## Adjusting share of Ce replaced by Hf to reach a target density in CeO2 (fluorite)

Calculations at the r2SCAN level in VASP are used here to find at which share of Ce replaced by Hf the density of CeO2 (fluorite) equals 9.34 g/cm³, within 0.20 g/cm³. Runs are possible only at the following settings: 0, 25, 50, 75 and 100 %.

Starting at 50 %, the calculation gives 8.85 g/cm³.

The result lies below the target. To find out which way to move, a second run is made at 100 %, giving 10.96 g/cm³.

The results at 50 % and 100 % lie on either side of the target. A run at 75 %, between them, gives 9.86 g/cm³.

The search ends without a setting that meets the tolerance. Results for the neighbouring settings 50 % and 75 % bracket 9.34 g/cm³, yet both miss it. Closest is 50 %, with 8.85 g/cm³, and linear interpolation places the target near 62 %.